Matching a wanted shear modulus among crystals of two elements

This report tracks a search among 10 crystals of two elements for a shear modulus of 26.37 GPa within 4.00 GPa, using PBE in the unnamed code, one candidate per run.

The table lists the volume per atom of each candidate as obtained in earlier calculations.

| candidate | structure | volume per atom (Å³) |
|---|---|---|
| Mo3Ge | Pm-3n | 15.2 |
| CaPd5 | P6/mmm | 18.4 |
| MnSi2 | I4/mcm | 12.5 |
| AlSb | zinc blende | 30.2 |
| Mo3Si | Pm-3n | 14.8 |
| TlPb | R-3m | 31.5 |
| CaEu | WC type | 42.3 |
| ZrSi2 | Fddd | 16.7 |
| Si7C | Pm | 17.5 |
| SiSn | Pmma | 27.7 |

Among crystals of two elements, a larger volume per atom has mostly gone with a lower shear modulus in earlier results, and the choice follows this.

The first calculation, for Mo3Ge, gives 118.61 GPa. The result is above the target, so the next candidate has a larger volume per atom. AlSb, at 30.2 Å³, gives 28.95 GPa. This crystal fits the target within tolerance, so the search stops here.